## Exercise: finding a wanted shear modulus among crystals of space group I-4m2

Our target is a shear modulus of 60.6 GPa, with a tolerance of 2.0 GPa. The candidates are 11 crystals of space group I-4m2. We compute their shear moduli one by one with PBEsol in VASP 6.6.1. Earlier calculations provide one number per candidate, the mean nearest-neighbour distance. The table shows them.

```
candidate   mean nearest-neighbour distance (Å)
MgZn2Se3                                 2.4697
AlGa2As3                                 2.4550
YGa2N3                                   2.0212
Al3SbAs2                                 2.5088
GaIn2SbAs2                               2.6013
HfGeO4                                   1.9284
In5SbP4                                  2.5832
MgScSe2I                                 2.6498
ZrSiGeSnO8                               1.7657
YTaGe2O8                                 1.8207
Al8Sb4AsP3                               2.4763
```

Among crystals of space group I-4m2, a larger mean nearest-neighbour distance mostly goes with a lower shear modulus. This is known from earlier results. It helps us choose the next candidate.

We start with Al8Sb4AsP3. The calculation gives 35.0 GPa. That value is too low. A smaller mean nearest-neighbour distance should help, so we try YGa2N3 (2.0212 Å). The result is 34.3 GPa. For YGa2N3, the value went the wrong way. So the mean nearest-neighbour distance does not fully determine the outcome. The search goes on. We are below the target. We therefore move to a smaller mean nearest-neighbour distance. The candidate ZrSiGeSnO8 has 1.7657 Å and gives 86.5 GPa. A straight line through the last two results puts the target at a mean nearest-neighbour distance of about 1.8925 Å. Of the remaining crystals, HfGeO4 comes nearest, with 1.9284 Å. It gives 60.3 GPa. That is close enough to 60.6 GPa. This crystal is our answer.